Which of 11 crystals that contain scandium reaches a band gap of 1.368 eV within 0.200 eV? We answer this by calculating each candidate in turn with r2SCAN in the unnamed plane-wave code. The following table collects the mean nearest-neighbour distance of the candidates, taken from earlier calculations.

| candidate | mean nearest-neighbour distance (Å) |
|---|---|
| LuYSc2O6 (Imm2) | 2.100 |
| LaSc2N3 (P-3m1) | 2.351 |
| YSc2InN4 (R3m) | 2.300 |
| Sc2Pt3Si2 (Pbam) | 2.528 |
| SrSc2TiO6 (R32) | 1.962 |
| Sc4AlGa2InN8 (P2/m) | 2.124 |
| Sc2C (R-3m) | 2.285 |
| Sc3ZnGaCdO8 (R3m) | 2.039 |
| ScHfTaO6 (P4_2nm) | 2.013 |
| Mg2ScTaO6 (P4/mmm) | 2.068 |
| ScAlIn4N6 (P3m1) | 2.074 |

The search draws on earlier results for crystals that contain scandium, in which the band gap is mostly smaller where the mean nearest-neighbour distance is larger.

Sc2C comes first and gives 0.000 eV.

Since the value lies below the target, we choose a smaller mean nearest-neighbour distance and calculate Sc4AlGa2InN8 (2.124 Å), which gives 1.332 eV.

With this result the search finds its crystal and stops after two runs.